You wanted to know at which biaxial strain in the (0001) plane MgZnO2 (R3m) has a strain normal to the plane of 1.4 %, to within 0.1 %. I ran PET-MAD-S 1.6 in UPET 0.3.1 at several settings to find out. Keep in mind that the calculations can only be done at -2, -1, +1 and +2 %.

The run at +2 % came first, with −1.4 %. With the current value too low, and given that a crystal that is stretched in a plane usually gets thinner across it, the sensible next step was −1 %. It produced 0.7 %.

Drawing a straight line through the last two results puts the target near −2.0 %, so I went to the closest setting, −2 %, and got 1.4 %. That was close enough, so the search ended after three runs.